We search 10 crystals of space group Pm for a band gap of 1.179 eV, within 0.100 eV, using G0W0@PBEsol calculations in VASP 6.6.1, one candidate after another. Structures were not relaxed with the method used here but earlier, with PBE.

The following table gives the mean atomic mass, which is known in advance for all candidates:

```
candidate  mean atomic mass (u)
AlGa2BP4                     38
BaTiSO2                      50
Al3InN4                      31
MgZn2CdO4                    41
Ga3AlN4                      37
ScAl2GaN4                    28
GaAl3N4                      26
Al3BN4                       18
SiGeSn2O8                    39
Ga3AlAs4                     67
```

The choice is guided by earlier results for crystals of space group Pm, where a smaller band gap is mostly found together with a higher mean atomic mass. We start with GaAl3N4. Its band gap comes out as 4.796 eV. Since the result is too high, we pick a crystal with a higher mean atomic mass, namely Ga3AlAs4 (67 u), and get 1.040 eV. With the value below the target, BaTiSO2 is chosen for its lower mean atomic mass of 50 u. It yields 3.438 eV. The search ends here with no crystal found. The results and the guiding rule indicate that reaching the target of 1.179 eV would need a mean atomic mass between 50 u and 67 u. None of the remaining candidates has a mean atomic mass in that interval. Closest was Ga3AlAs4, at 1.040 eV.